The task is to find which of 13 crystals of three elements has a shear modulus of 43.8 GPa, within 4.0 GPa. We calculate the shear modulus for one candidate at a time with MACE-MPA-0 in MACE 0.3.16. The table below lists the volume per atom of each candidate, taken from earlier calculations.

```
candidate,volume per atom (Å³)
TaNb3C4 (P-6m2),13.15
Ta3Nb3Sn2 (R32),18.70
CsKI2 (P-3m1),53.05
HfTaSi4 (C2/m),15.35
Pt2SiGe (P2_1/m),15.95
CdBi2O6 (P4_2/mnm),14.68
NbAl2Ni (Heusler),14.08
AgAuSb3 (C2),25.58
Fe9CoPd2 (P4/mmm),12.57
Ti2FePt3 (R-3m),15.80
Zr2SiGe (Pmmm),18.74
GaIn2Sb3 (P3m1),34.01
Ta2WB6 (R-3m),9.12
```

Within crystals of three elements, earlier results link the two properties. Crystals with a larger volume per atom mostly have a lower shear modulus, and we pick the next candidate with this in mind.

The first candidate is Fe9CoPd2, and its shear modulus comes out as 69.7 GPa.

Too high. We pick Zr2SiGe, whose volume per atom is larger at 18.74 Å³, and obtain 44.4 GPa.

This is the one we were looking for, found after two runs.